Tuning the shortest interatomic distance of Tl (diamond) through the pressure

Target: a shortest interatomic distance of 2.964 Å for Tl (diamond), within 0.006 Å. The pressure is varied in PBEsol runs with the unnamed code. The only available settings are -2, -1, 0, 0.3, 0.7, 1.5, 3, 5, 7.5 and 10 GPa.

The first run, at 0 GPa, gives 2.974 Å. The value so far is too high. Since pressure usually brings the atoms closer together, the next run uses 0.7 GPa, which gives 2.942 Å. From the last two runs, a straight line points to about 0.22 GPa. Running at the nearest setting, 0.3 GPa, gives 2.960 Å. The target, 2.964 Å, is reached within tolerance, so the search ends here after three runs.